I look among 16 crystals that contain titanium for one with a density of 9.21 g/cm³ within 0.20 g/cm³, calculating each candidate in turn with PET-MAD-S 1.6 in UPET.

The table gives the known mean atomic mass of each candidate.

```
candidate,structure,mean atomic mass (u)
Ti2WSnS8,C2/m,55
MgTiB4,Immm,19
TiNb4C2N3,R3m,49
Ti3VAl2N2,P3m1,35
TiO2,P6_3/mmc,27
ZrTi2NbN4,P2/m,42
HfTiC2,P4/mmm,63
TiAgS2,P-3m1,55
CsTiTlF6,P3m1,55
TiNb,WC type,70
TiVC2,R-3m,31
Hf4Ti4CN7,Amm2,63
Hf2Ti3Mo3N8,Pm,56
Ti4AlN3,P6_3/mmc,33
Ti2MoSiC2,P6_3mc,41
Ti3W2MoSi3,I4mm,77
```

I chose candidates with this in mind: among crystals that contain titanium, earlier results show that the density is mostly higher where the mean atomic mass is higher.

For TiVC2, the first candidate, I get 5.34 g/cm³.

The last result falls short, so I turn to HfTiC2, whose mean atomic mass of 63 u is higher. This gives 9.09 g/cm³.

So this crystal is the one I was looking for, found after two runs.